The strain along [001] under uniaxial stress giving a band gap of 0.48 eV ± 0.01 eV for InAlSb2 (P-4m2) is sought. Runs are made with PBEsol in GPAW. Only the settings 0, +0.8, +1.6 and +2.4 % are available for calculation.

Run 1, at +0.8 %: 0.52 eV.

This is too high. The direction is not known from one run, so a second run is made at 0 %. It gives 0.55 eV.

The linear estimate is about +1.87 %. Nearest setting: +1.6 %. Result: 0.48 eV.

This falls within the tolerance, so no further settings were tried.